### Finding the crystal among crystals of two elements with the wanted band gap

The task is to pick out, from 13 crystals of two elements, one with a band gap of 0.95 eV within 0.10 eV. The candidates are calculated singly with PBEsol+SOC in the unnamed plane-wave code. Below is the mean atomic mass for every candidate, known before the search starts.

| candidate | structure | mean atomic mass (u) |
|---|---|---|
| InSe | R3m | 96.9 |
| TiAs | P4/mmm | 61.4 |
| BaS3 | P-42_1m | 58.4 |
| AlSb | zinc blende | 74.4 |
| LaBr3 | P6_3/m | 94.7 |
| GaAs | wurtzite | 72.3 |
| InTe | rock salt | 121.2 |
| Ir2P | antifluorite | 138.5 |
| LiI | rock salt | 66.9 |
| MgSe | rock salt | 51.6 |
| CdS | zinc blende | 72.2 |
| Li2Te | antifluorite | 47.2 |
| GaAs | zinc blende | 72.3 |

Earlier results for crystals of two elements show that those with a higher mean atomic mass mostly have a smaller band gap. We use this to guide the choice. The search opens with MgSe. Its band gap is 1.63 eV. To bring the value down to the target, we chose a crystal with a higher mean atomic mass, namely LiI at 66.9 u. The result is 3.77 eV. With LiI, the value went the wrong way. So the mean atomic mass is only part of the picture, and we continue. To bring the value down to the target, we chose a crystal with a higher mean atomic mass, namely Ir2P at 138.5 u. The result is 0.00 eV. The straight line through the last two results reaches the target at a mean atomic mass of about 120.5 u, so InTe, with 121.2 u, is next. It comes out at 0.00 eV. To bring the value up to the target, we chose a crystal with a lower mean atomic mass, namely InSe at 96.9 u. The result is 0.32 eV. That is too low, so we moved to a crystal with a lower mean atomic mass: AlSb, at 74.4 u. It gives 0.91 eV. That matches the target of 0.95 eV, so this crystal is our answer and the search is done.